### Finding the strain along [0001] under uniaxial stress that gives Si3C (P3m1) a target transverse strain

Using LAMMPS at the Tersoff level, we searched for the strain along [0001] under uniaxial stress giving Si3C (P3m1) a transverse strain of 0.457 %, within 0.060 %. We can carry out calculations at -2.4, -1.2, +1.2 and +2.4 %, and at no other settings.

The first run, at +2.4 %, gives −0.509 %. Because a crystal that is stretched in one direction usually shrinks across it, a result that is too low calls for a move towards +1.2 %. That run gives −0.257 %. The last two points, joined by a straight line, meet the target at about −2.2 %. We used −2.4 %, the nearest setting, which gives 0.562 %. The target is enclosed by −2.4 % and +1.2 %. A run at −1.2 %, between them, yields 0.278 %. The search ends without a match. The results for −2.4 % and −1.2 %, which are neighbours, bracket 0.457 %, yet both fall outside the tolerance. −2.4 % comes closest with 0.562 %. Linear interpolation puts the target at about −2.0 %.